# Search among crystals of space group P4/mmm that contain oxygen for a target maximum zone-centre phonon frequency without LO shift

Among 16 crystals of space group P4/mmm that contain oxygen, one with a maximum zone-centre phonon frequency without LO shift of 764.37 cm⁻¹ within 7.00 cm⁻¹ is sought. PBEsol calculations in the unnamed code treat one candidate at a time.

Earlier calculations provide the bulk modulus for all candidates, as shown here.

\begin{tabular}{lr}
\hline
candidate & bulk modulus (GPa) \\
\hline
Ba2YNbO6 & 138.67 \\
Ca2Ti2O5 & 152.13 \\
NaLaZr2O6 & 167.62 \\
Ba2ZrNbO6 & 173.59 \\
Ba2HfNbO6 & 177.10 \\
NaLaHf2O6 & 175.11 \\
Sr2NbAlO6 & 176.79 \\
Ba3Hf2PbO9 & 151.96 \\
KNaTa2O6 & 204.57 \\
NaLaTi2O6 & 192.89 \\
CaTi2SnO6 & 190.17 \\
Ca2Ni2O5 & 152.70 \\
Ba2GaSbO6 & 143.23 \\
ZnCdCu2O4 & 175.44 \\
Ba2SnPbO6 & 128.13 \\
Ba4Zr3SnO12 & 160.19 \\
\hline
\end{tabular}

Among crystals of space group P4/mmm that contain oxygen, a higher bulk modulus has mostly gone with a higher maximum zone-centre phonon frequency without LO shift in earlier results. The choice of the next candidate relies on this, within crystals of space group P4/mmm that contain oxygen only.

The first candidate is NaLaTi2O6, with a maximum zone-centre phonon frequency without LO shift of 773.51 cm⁻¹. The result exceeds the target. Next is CaTi2SnO6, whose bulk modulus is lower at 190.17 GPa, and it gives 768.47 cm⁻¹. The search stops here, since this crystal meets the target. Total: two runs.